### The strain along [1-100] under uniaxial stress at which Sc2Ge2Te5 (P-3m1) reaches the minimum direct gap I was after

For Sc2Ge2Te5 (P-3m1), I searched for the strain along [1-100] under uniaxial stress that sets its minimum direct gap to 1.677 eV, within 0.008 eV, using PBEsol0 in VASP. The atomic positions and cells had been relaxed with rev-vdW-DF2 before I ran these calculations. I could only run the calculations at 0, +1, +2 and +3 %, so the answer has to come from those settings.

At 0 %, the result is 1.699 eV. At the edge of the available range, the first setting gives a value above the target. The search is thus restricted to one side. Setting +1 % is tried next and yields 1.657 eV. No available setting meets the target of 1.677 eV within the tolerance. It sits between the results for 0 % and +1 %, which are neighbours, and the nearer one is +1 % at 1.657 eV. Interpolating linearly between the two puts the target at about +0.5 %.